This section reports on a search for the pressure at which Li2TaNbO6 (R3) attains a volume per atom of 10.697 Å³, with a tolerance of 0.060 Å³. All runs use PBEsol in VASP 6.6.1. The runs are restricted to 0, 3, 6, 9 and 12 GPa, and no other settings are available.

The initial run was made at 0 GPa and produced 11.077 Å³. It is established that pressure lowers the volume per atom. Given that the value so far is too high, the next setting to examine is 3 GPa, and its result is 10.709 Å³. The search is therefore complete, having required two runs in total.